Finding the biaxial strain in the (001) plane that gives Al8Cu2PtRu (C222) a chosen volume per atom

At which biaxial strain in the (001) plane does the volume per atom of Al8Cu2PtRu (C222) come to 14.86 Å³, within 0.02 Å³? We determine this with PBEsol in VASP. The available settings are -2.25, -1.5, -0.75 and 0 %, and no others.

Our first run uses −2.25 % and returns 14.72 Å³. The value so far is too low. Since stretching a crystal usually gives it more volume, the next run moves to −1.5 %, which gives 14.85 Å³. The value falls within the tolerance, and the search concludes here.